The task is to find the pressure that brings the lattice parameter a of Al2Cu (I4/mcm) to 5.95 Å, within 0.01 Å. Calculations with PBEsol in the unnamed plane-wave code answer it. We restrict the search to 0, 2.5, 5 and 7.5 GPa, since the setup allows runs at these settings only.

At 0 GPa, the first calculation yields 5.99 Å.

The result so far is too high. Since pressure usually shortens the lattice parameters, the search moves to 2.5 GPa, which gives 5.95 Å.

The result matches 5.95 Å within the tolerance, and the search stops after two runs.